We search 12 films with (0001) faces for one whose work function equals 4.96 eV within 0.07 eV. Each candidate in turn gets a calculation with r2SCAN in VASP. Earlier calculations provide the following values of the mean nearest-neighbour distance for the candidates.

| candidate | crystal structure | film | mean nearest-neighbour distance (Å) |
|---|---|---|---|
| ScCd3(0001) | P6_3/mmc | 9.6 Å | 3.022 |
| Ti3N2(0001) | R-3c | 7.2 Å | 1.982 |
| Te(0001) | P3_121 | 10.0 Å | 2.774 |
| Zr(0001) | P6/mmm | 14.5 Å | 2.988 |
| ZnAg3(0001) | P6_3/mmc | 11.6 Å | 2.834 |
| LiSc(0001) | – | 10 Å, Sc at the surface | 3.053 |
| NbSi2(0001) | P6_222 | 11.0 Å | 2.578 |
| B(0001) | R-3m | 8.3 Å | 1.714 |
| Ga(0001) | R-3m | 18.4 Å | 2.584 |
| Hf(0001) | hcp | 12.5 Å | 3.028 |
| AgAu2(0001) | CdI2 type | 21.1 Å | 2.893 |
| BaPb3(0001) | R-3m | 22.6 Å | 3.374 |

The choice follows a trend from earlier results for films with (0001) faces: those with a larger mean nearest-neighbour distance mostly have a smaller work function.

1. We begin with ZnAg3(0001) and obtain 4.64 eV.
2. This is too low, so the next candidate has a smaller mean nearest-neighbour distance: Ga(0001), with 2.584 Å. It gives 4.61 eV.
3. Here the rule of thumb fails: Ga(0001) moves away from the target, which shows that the mean nearest-neighbour distance is only part of the picture. Since the value is too low, we choose Ti3N2(0001), with a smaller mean nearest-neighbour distance of 1.982 Å. The calculation gives 4.67 eV.
4. The value falls short, so the search moves to a smaller mean nearest-neighbour distance. B(0001), at 1.714 Å, returns 4.92 eV.

This crystal is therefore the one the search looks for.